# A search over crystals of space group P6_222 for a target formation energy

We have 8 crystals of space group P6_222. We want one with a formation energy of -0.2171 eV/atom, give or take 0.0500 eV/atom. Each candidate is calculated separately with SevenNet-l3i5 in SevenNet 0.13.0. First, the known values. Earlier calculations give each candidate's mean nearest-neighbour distance, as listed here.

\begin{tabular}{lr}
\hline
candidate & mean nearest-neighbour distance (Å) \\
\hline
TaSi2 & 2.584 \\
TaGe2 & 2.683 \\
SnO2 & 1.948 \\
LaAl2B & 2.426 \\
GeO2 & 1.749 \\
SiO2 & 1.623 \\
CO2 & 1.402 \\
Mg2Co & 2.632 \\
\hline
\end{tabular}

Among crystals of space group P6_222, earlier results link the two properties. A larger mean nearest-neighbour distance mostly comes with a higher formation energy. That guides the next choice.

We start with CO2. The result is -0.6030 eV/atom. Below target. We go to SiO2, with its larger mean nearest-neighbour distance of 1.623 Å, and get -2.7890 eV/atom. That is a step back. SiO2 moved away from the target, against the trend. So the mean nearest-neighbour distance alone does not decide it. We fell short. So we pick TaGe2, which has a larger mean nearest-neighbour distance of 2.683 Å. The result is -0.2301 eV/atom. So TaGe2 is the answer. Its value of -0.2301 eV/atom lies within the tolerance.